### Search of sheets that contain selenium for a given minimum direct gap

Search across 10 sheets that contain selenium. Target minimum direct gap: 0.979 eV ± 0.030 eV. Each candidate is run with PBE+D3(BJ) in VASP 6.6.1. Earlier calculations supply mean nearest-neighbour distance for all candidates, listed below.

| candidate | form | mean nearest-neighbour distance (Å) |
|---|---|---|
| Re3Se4Cl | single layer | 2.48 |
| SnSe2 | turned 180°, Se over Se | 2.73 |
| PtSeS | parallel, Se over Se | 2.45 |
| GaIn3Se3S | 2 layers | 2.54 |
| InBiTe2Se | parallel, Te over Se | 2.96 |
| HgSnSe2 | single layer | 2.63 |
| GaInSe2 | parallel, Se over a hollow | 2.57 |
| BiAsTe2Se | 2 layers | 2.91 |
| GaIn5Te3Se3 | 2 layers | 2.65 |
| HfSe2 | turned 180°, Se over a hollow | 2.69 |

Among sheets that contain selenium, earlier results link a larger mean nearest-neighbour distance to a smaller minimum direct gap in most cases. The search uses this to pick the next candidate.

Run 1, InBiTe2Se: 0.579 eV. The result is below target, so SnSe2, with a smaller mean nearest-neighbour distance of 2.73 Å, is next. It gives 0.962 eV. This crystal meets the target within tolerance. The search stops here.